Using VASP with r2SCAN-L, we search for the strain along [111] under uniaxial stress that gives CoSi2 (fluorite) a volume per atom of 12.550 Å³, accepting any result within 0.008 Å³ of this value. Only the settings -3, -2, -1 and 0 % are admissible in the runs, which means that the search proceeds over these values alone.

The first run, at 0 %, gives 12.607 Å³. As the current result is too high and stretching a crystal usually gives it more volume, the search continues on the side this indicates, with -1 %. That run gives 12.551 Å³. With this value inside the tolerance, the search is complete after two runs.